Search over share of Ge replaced by Si for a target longitudinal speed of sound in Mg2Ge (antifluorite)

The task for Mg2Ge (antifluorite) is to find the share of Ge replaced by Si that brings its longitudinal speed of sound to 7.11 km/s, within 0.09 km/s, using PBEsol calculations in VASP. Runs can be done at 0, 25, 50, 75 and 100 % only.

Starting point 25 % yields 6.26 km/s. That is too low, and one run does not show which way to move, so a second run goes at 50 %. It gives 6.63 km/s.

Drawing a straight line through the two latest results puts the target at about 82 %, so 75 % is used as the nearest available setting. Result: 7.06 km/s. This meets the tolerance. Search finished.